At which biaxial strain in the (0001) plane does the density of GaGe2SbTe5 (P3m1) reach 6.261 g/cm³, within 0.006 g/cm³? I ran rev-vdW-DF2 calculations in VASP to find out. The runs are limited to the following settings: -0.75, 0, +0.75 and +1.5 %.

Run 1 at 0 % comes out at 6.333 g/cm³.

Stretching a crystal usually lowers its density. Given that the value is too high, +1.5 % is the sensible next setting, and it gives 6.262 g/cm³.

So +1.5 % it is, with 6.262 g/cm³, close enough to 6.261 g/cm³. That took two runs.